Selecting a crystal from crystals of space group I4mm by its formation energy

This search looks among 11 crystals of space group I4mm for one whose formation energy is -0.48 eV/atom within 0.10 eV/atom, calculating candidates one by one with PBEsol in Quantum ESPRESSO 7.5. For each candidate, the mean atomic mass is already available, as shown in the following table.

| candidate | mean atomic mass (u) |
|---|---|
| Ca2Pb2BiSbS | 122 |
| Ba2ZrNb3Pb2O12 | 63 |
| RbYTiO4 | 41 |
| Ni2Pt2Si3Ge | 83 |
| RbLaTiO4 | 48 |
| SnPb2TeSe2 | 136 |
| Ca3HfTiO7 | 38 |
| ZrHfNbN3 | 67 |
| RbScTiO4 | 35 |
| ZrNbPb2O6 | 69 |
| TaVO5 | 45 |

Among crystals of space group I4mm, a higher mean atomic mass has mostly gone with a higher formation energy in earlier results, which helped direct the search.

Starting with Ba2ZrNb3Pb2O12, the calculated formation energy is -2.62 eV/atom.

The value falls short of the target, so the next candidate has a higher mean atomic mass. This is SnPb2TeSe2, with 136 u, and it gives -0.42 eV/atom.

This is the crystal that was sought, and the search ends here.